Problem: find the biaxial strain in the (0001) plane for which the density of Ga3InSe3S (P3m1) equals 5.01 g/cm³ within a tolerance of 0.01 g/cm³. Calculations use r2SCAN+D3(BJ) in VASP. Consider only -1, 0, +1 and +2 %, since runs at any other setting are not possible here.

At 0 %, the calculation yields 4.94 g/cm³. The value so far is too low. Since stretching a crystal usually lowers its density, the next setting is -1 %. It gives 5.01 g/cm³. Since this agrees with the target 5.01 g/cm³ within the tolerance, the search stops here.